Runs with Stillinger-Weber in LAMMPS were used to locate the biaxial strain in the (001) plane at which the volume per atom of Cd5Hg2Te6Se (Imm2) equals 33.27 Å³ to within 0.04 Å³. Calculations can only be done at 0, +1, +2 and +3 %.

I started at 0 %, which gives 32.94 Å³.

So far the value is too low. The next setting follows from the fact that stretching a crystal usually gives it more volume, which points to +1 %. Its result is 33.24 Å³. That meets the target within the tolerance, and the search ends there.